Among 11 crystals of space group C2/m, I looked for one with a mean nearest-neighbour distance of 3.2613 Å within 0.0300 Å, calculating the mean nearest-neighbour distance with PBEsol in the unnamed plane-wave code for one candidate at a time. I list below the mean atomic mass of each candidate, which is known in advance.

```
candidate	mean atomic mass (u)
TaNbO5	50.6
Ge3Sn	84.1
Co3PdSi8	42.3
CuH4Cl2O2	18.9
LaYSc8Ga2N12	37.3
LuScAl4O8	32.6
FeNi	57.3
Ta8Nb2Si5	118.3
In3Sn	115.8
ScGa2Cu3O6	39.3
Zr3TiNb2N6	49.3
```

Earlier results for crystals of space group C2/m show that those with a higher mean atomic mass mostly have a larger mean nearest-neighbour distance. I used this trend to guide the choice of candidates.

The first candidate was LuScAl4O8, for which I obtained a mean nearest-neighbour distance of 1.8761 Å. The result lies below the target, which calls for a higher mean atomic mass. I took In3Sn, at 115.8 u, and its calculation gave 3.2524 Å. With this result inside the tolerance, I identified this crystal as the one sought.